Which of 10 crystals that contain selenium has a band gap of 1.248 eV, within 0.100 eV? The band gap is calculated with r2SCAN in GPAW for one candidate at a time. Each candidate's mean atomic mass is known beforehand and appears in the table below.

<table>
<tr><th>candidate</th><th>structure</th><th>mean atomic mass (u)</th></tr>
<tr><td>Hg4SeS3</td><td>Pm</td><td>122</td></tr>
<tr><td>KNaSe</td><td>P4/nmm</td><td>47</td></tr>
<tr><td>Hg4TeSeS2</td><td>Cm</td><td>134</td></tr>
<tr><td>Hg3TeSeS</td><td>P3m1</td><td>140</td></tr>
<tr><td>VCu3Se2S2</td><td>Cmm2</td><td>58</td></tr>
<tr><td>Zn3HgTe3Se</td><td>Cm</td><td>107</td></tr>
<tr><td>HfSiSe</td><td>P4/nmm</td><td>95</td></tr>
<tr><td>SiSe2</td><td>I-42d</td><td>62</td></tr>
<tr><td>TiPbSe3</td><td>P4mm</td><td>98</td></tr>
<tr><td>ZrHfTiSe6</td><td>P3m1</td><td>88</td></tr>
</table>

Since earlier results for crystals that contain selenium show a higher mean atomic mass mostly going with a smaller band gap, the candidates are chosen accordingly.

Calculated first, Hg4SeS3 gives 0.000 eV. Too low a result calls for a lower mean atomic mass, and HfSiSe, with 95 u, gives 0.000 eV. That is too low, so a crystal with a lower mean atomic mass comes next: VCu3Se2S2, whose mean atomic mass is 58 u. It gives 1.039 eV. By a linear estimate from the last two results, the target corresponds to a mean atomic mass of about 51 u. The closest remaining candidate, KNaSe at 47 u, gives 2.542 eV. The search ends here without a suitable crystal. Its guiding rule, applied to the results obtained so far, points to a mean atomic mass between 47 u and 58 u, yet no remaining candidate lies in this interval. Closest was VCu3Se2S2, with 1.039 eV.